The goal is a formation energy of -1.24 eV/atom, within 0.10 eV/atom, found among 14 crystals that contain lutetium. The formation energy of each candidate is calculated in turn with r2SCAN in the unnamed code.

Here is the mean nearest-neighbour distance of each candidate, from earlier calculations.

| candidate | mean nearest-neighbour distance (Å) |
|---|---|
| LuScAlBiO6 (R3) | 2.0227 |
| Lu6AlGaO12 (R-3) | 2.0316 |
| LuAlO3 (R3c) | 1.9365 |
| LuScNb2O8 (I-4m2) | 1.8938 |
| Lu2VBiO8 (I-4) | 1.9339 |
| LuNbO4 (P-4m2) | 2.0644 |
| LuAl2BiO6 (P4/mmm) | 2.0037 |
| Lu3MgO (Pm-3m) | 2.5358 |
| La3Lu (Imm2) | 3.5862 |
| LuGaO3 (R-3c) | 1.9997 |
| Lu8Te (P-62m) | 3.2084 |
| Lu2BiN (P4/nmm) | 2.4407 |
| Lu2GaP3 (P-6m2) | 2.7019 |
| Lu2SnTe (I-42d) | 2.9223 |

Earlier results for crystals that contain lutetium show that those with a larger mean nearest-neighbour distance mostly have a higher formation energy. We use this to choose the next candidate. Candidate one is La3Lu, which gives 0.04 eV/atom. That is too high, so next is a crystal with a smaller mean nearest-neighbour distance. This is Lu8Te, at 3.2084 Å, and it gives -0.33 eV/atom. By a linear estimate, the target needs a mean nearest-neighbour distance of about 2.2792 Å. Among the remaining crystals, Lu2BiN is closest at 2.4407 Å. Its result is -1.44 eV/atom. Drawing a straight line through the last two results, the target should lie near a mean nearest-neighbour distance of 2.5790 Å. The closest remaining candidate is Lu3MgO (2.5358 Å), which gave -1.23 eV/atom. This is the crystal we were looking for, so the search stops here.